# Finding the biaxial strain in the (11-20) plane at which SiGe (wurtzite) reaches a target strain normal to the plane

At which biaxial strain in the (11-20) plane does the strain normal to the plane of SiGe (wurtzite) come to -0.835 %, within 0.090 %? This was determined from LAK calculations in VASP. Only the settings -2.4, -1.2, +1.2 and +2.4 % are accessible in the present set of runs.

We started at -2.4 %, which gives 0.995 %. At this stage the result was too high. It is known that a crystal that is stretched in a plane usually gets thinner across it, so +1.2 % was chosen next, giving -0.423 %.

Linear estimation from the last two results places the target near +2.2 %, so we ran +2.4 %, which yields -0.772 %. No further settings were tried, as this value falls within the tolerance. The search thus required three runs.